Calculations with PBEsol+DMFT in w2dynamics 1.1.5 on the bands of Quantum ESPRESSO 7.5 serve to find the pressure that brings the maximum instantaneous d-shell moment of MnS (wurtzite) to 4.429 μB, to within 0.020 μB. Before these calculations, the geometries were relaxed with PBEsol. The calculations assume a paramagnet at 600 K. Calculations are available only at 0, 1.5, 3, 4.5 and 6 GPa, so the answer must be chosen from these settings.

In the first run, at 0 GPa, the value obtained is 4.506 μB. The opening run, at the outermost setting, returned a value that is too high. The remaining candidates all lie on one side of it, so 3 GPa follows, with a result of 4.416 μB. The result is within the tolerance, which ends the search after two runs. Interpolating between the calculated settings, 4.429 μB itself corresponds to roughly 2.57 GPa.